Among 14 crystals that contain phosphorus, I look for one with a density of 4.15 g/cm³, allowing 0.09 g/cm³ either way. Each candidate is calculated separately with PBEsol in VASP 6.6.1. The following list shows the mean atomic mass of all candidates, which is available before the search begins.

| candidate | mean atomic mass (u) |
|---|---|
| AlGa3As3P (Cm) | 61 |
| LaAg2PS4 (C2/m) | 64 |
| BaMnSbP (I4/mmm) | 86 |
| MgSnP2C2 (Pmm2) | 38 |
| TlPI4 (Cmmm) | 124 |
| ZnGeAsP (I2_12_12_1) | 61 |
| Ga2In2SbAs2P (Pmm2) | 84 |
| Li4Zn4SbP3 (P-43m) | 42 |
| Sn3P4 (P6_3/m) | 69 |
| Ga5SbAs3P (R3m) | 73 |
| GaB2PN2 (P3m1) | 25 |
| InCd2PO2 (I4/mmm) | 67 |
| Al3Ga2InAs3P3 (Cm) | 54 |
| Al2GaP2N (I-4m2) | 33 |

Earlier results on crystals that contain phosphorus link a higher mean atomic mass to a higher density in most cases, and I rely on that when picking candidates.

For ZnGeAsP, the first crystal I calculate, the result is 4.82 g/cm³. To bring the value down, I go to a crystal with a lower mean atomic mass: Li4Zn4SbP3 (42 u). It gives 4.21 g/cm³. This crystal meets the requirement, so no further candidates need to be checked.